Matching a target formation energy within crystals that contain lithium

The question is which of 15 crystals that contain lithium has a formation energy of −2.351 eV/atom, within 0.100 eV/atom. The formation energy is calculated with MACE-MPA-0 in MACE, one candidate at a time.

Values of the mean nearest-neighbour distance from earlier calculations are available for all candidates and are shown below.

```
candidate,structure,mean nearest-neighbour distance (Å)
Li2Nb2PbO7,I4/mmm,2.07
LiIn,R-3m,3.04
LiPbIO,C2/m,2.20
LiNbO3,Amm2,1.90
NaLiAl2O4,Pc,1.87
Li2BeSiO4,Pc,1.73
Li2ZnSi3,P3m1,2.51
Li2Pd3SO8,R-3m,1.84
LiAu2N,P4/mmm,2.07
LiTaO3,C2/m,2.01
Na2LiGa3Se3S3,P31m,2.60
Na2LiAgO2,C2/c,2.13
Li8Cd4Pd3Sn,Pm-3m,2.73
Li2AgSn,F-43m,2.85
LiCuHgI4,P222,2.70
```

Among crystals that contain lithium, a larger mean nearest-neighbour distance has generally gone together with a higher formation energy in earlier results, which helps to decide which candidate to try. The search opens with LiCuHgI4, for which the result is −0.668 eV/atom. That is too high, so a crystal with a smaller mean nearest-neighbour distance is chosen next: Li2Nb2PbO7, whose mean nearest-neighbour distance is 2.07 Å. It gives −2.402 eV/atom. The value is close enough to the target of −2.351 eV/atom, so the search ends with this crystal.